This part looks for the share of Bi replaced by In that gives AuBi (NiAs type) a volume per atom of 23.237 Å³, within 0.200 Å³. All runs use HSEsol in the unnamed code. The workflow supports runs at 0, 16.7, 50, 83.3 and 100 % and at no other settings.

Our first run is at 0 % and gives 24.716 Å³. A first run at the outermost setting gave a value that was too high. The only way to go from there is toward the other end, so we tried 50 % next and got 23.236 Å³. This meets the target of 23.237 Å³ within the tolerance, so no further runs are needed.